## Screening of crystals of three elements for a given minimum optical phonon frequency

Which of 12 crystals of three elements reaches a minimum optical phonon frequency of 161 cm⁻¹, within 4 cm⁻¹? We answer by computing candidates in turn with PET-OMAD-S in UPET 0.3.1.

Previous calculations provide the volume per atom for all candidates. The table below collects them.

```
candidate,structure,volume per atom (Å³)
PdIrGe2,Pmc2_1,15.595
HfNbC2,I4_1/amd,11.565
HfTiN2,P4/mmm,10.445
TaNbSb2,Pc,20.728
Sc3Al2N5,Immm,10.060
ZnAl4Pt,I422,15.856
Ru4Si3Ge,R3,13.169
In2TeS,R-3m,25.390
Ti2AlGa,Pmmm,15.410
GaAg6Sb,Pmm2,17.523
ScIn5N6,Cm,15.288
Na4MgAg,I422,28.973
```

Previous results on crystals of three elements indicate that the minimum optical phonon frequency is mostly lower where the volume per atom is larger. The search relies on this trend. We start with PdIrGe2, which gives 77 cm⁻¹. This falls short of the target. The next candidate has a smaller volume per atom. We choose HfTiN2, with 10.445 Å³, which yields 207 cm⁻¹. Fitting a straight line to the last two results gives a volume per atom of about 12.267 Å³. Of the candidates left, HfNbC2 lies closest with 11.565 Å³. The calculation returns 160 cm⁻¹. This lies within the tolerance, so this crystal is the one looked for.